Which strain along [11-20] under uniaxial stress gives Cu2AuI3 (P3m1) the volume per atom we want

We want the strain along [11-20] under uniaxial stress at which Cu2AuI3 (P3m1) has a volume per atom of 28.41 Å³, give or take 0.02 Å³. I used PBEsol in GPAW to find it. I can only run it at -2.4, -1.2, 0, +1.2 and +2.4 %.

Starting at 0 %, I got 28.61 Å³.

The current value is too high. The relevant fact here is that stretching a crystal usually gives it more volume. Following it, the next setting is -2.4 %. That run gives 28.41 Å³. That result meets the target within the tolerance. No further runs are needed.